For TaWMo6 (Pm), the biaxial strain in the (001) plane is varied until the volume per atom reaches 15.70 Å³ within 0.01 Å³. Each run is a PET-OMAD-S calculation in UPET 0.3.1. Results are available for -1, -0.5, 0, +0.5 and +1 %, and nowhere in between.

The search opens with a run at 0 %, which gives 15.63 Å³. So far the result is too low, and stretching a crystal usually gives it more volume. This points to +1 % as the next setting. It gives 15.78 Å³.

Drawing a straight line through the last two results puts the target near +0.47 %. The closest setting on offer, +0.5 %, gives 15.70 Å³. Since this lies within the tolerance of the target, no further runs are needed.